### Screening crystals of four elements for a target effective hole mass

We look for a crystal among 9 crystals of four elements whose effective hole mass is 2.45 mₑ, to within 0.10 mₑ. Each candidate is calculated in turn with PBE, using CP2K 2026.2.

For each candidate, the band gap is already known from previous calculations. The values are:

```
candidate   structure  band gap (eV)
Sc4Al2GaN7       I4mm            0.3
CaLi3MnN3         R-3            1.1
AlAgSeS            Cc            1.4
CeGa2PbO6         R32            0.3
Sr2ZrPbO6        C2/m            1.8
BaCd2AsP         P4mm            0.4
Li4SiGeO6          Cm            4.0
AlGaInAs3          Cc            0.3
KScTi2O6       P4/mmm            1.3
```

In earlier results for crystals of four elements, crystals with a larger band gap were mostly found to have a larger effective hole mass. This is taken into account when selecting the next candidate.

Starting with AlAgSeS, we obtain an effective hole mass of 0.50 mₑ.

The result lies below the target. We therefore move to a larger band gap and calculate Li4SiGeO6 (4.0 eV), which yields 2.76 mₑ.

Since the value is too high, the next candidate is Sr2ZrPbO6, with a smaller band gap of 1.8 eV. Its result is 2.46 mₑ.

This crystal therefore meets the requirement, which completes the search.